This experiment determines, with PET-OMat-S in UPET 0.3.1, the pressure at which Li2TiWO6 (R3) has a density within 0.1 g/cm³ of 5.7 g/cm³. No setting other than 0, 3, 6 and 9 GPa can be used in the runs.

The first run is made at 0 GPa and gives 5.2 g/cm³. At this stage the result is too low, and pressure raises the density. Setting 3 GPa is therefore run next. It gives 5.4 g/cm³. The step went in the right direction but not far enough, so the next run is at 9 GPa, further on. It gives 5.7 g/cm³. This meets the target of 5.7 g/cm³ within the tolerance, and the search stops here.